The aim here is to find the thickness of a film with (111) faces at which the band gap of Cu2O (Pn-3m) reaches 0.494 eV, within 0.020 eV. Calculations with PBE in VASP 6.6.1 provide the answer. Runs are available at 5, 7.5, 10 and 12.5 Å and at no other settings.

Starting at 7.5 Å, the calculation returns 0.534 eV. This result is above the target, and one run alone cannot show which way the setting should move, so the next run is made at 12.5 Å, giving 0.432 eV. As the target sits between the results at 7.5 Å and 12.5 Å, the setting 10 Å in between is tried next. The result is 0.486 eV. The result sits close enough to the target to count as a hit, and the search finishes after three runs.